**Determination of the strain along [11-20] under uniaxial stress at which K2SnAs2S6 (P-3) reaches a specified volume per atom**

At which strain along [11-20] under uniaxial stress does the volume per atom of K2SnAs2S6 (P-3) come to 25.288 Å³, to within 0.010 Å³? Calculations with PBEsol in GPAW 26.7.0 are used to answer this. Calculations are available only at the following settings: -1.5, -0.75, 0, +0.75 and +1.5 %.

The search begins at −0.75 %, where the result is 25.135 Å³. So far the result is too low. It is known that stretching a crystal usually gives it more volume. The search therefore moves to 0 %, which yields 25.210 Å³. The straight line defined by the last two runs meets the target at approximately +0.78 %. The next run is therefore made at +0.75 %, the nearest available setting, giving 25.285 Å³. This is close enough to the target of 25.288 Å³ to satisfy the tolerance. The search therefore ends, having required three runs.